For BaCd2As2 (P-3m1), the aim is a lattice parameter c of 7.569 Å, within 0.009 Å, and the quantity to be varied is the share of Cd replaced by Al. The calculations were carried out at the PBE level in VASP. Calculations are, however, available only at 0, 8.33, 16.67 and 25 %, so the answer must be drawn from these settings alone.

At 0 %, the calculation yields 7.753 Å. 8.33 % is taken next, because the first run, made at the outermost setting, returned a value that was too high and so left only one direction open. The value at 8.33 % is 7.692 Å. Taking the last two results to lie on a straight line gives an estimate of about 25.1 %, and the run is made at the nearest available setting, 25 %. It gives 7.565 Å. This agrees with the target of 7.569 Å to within the tolerance, and the search ends after three runs.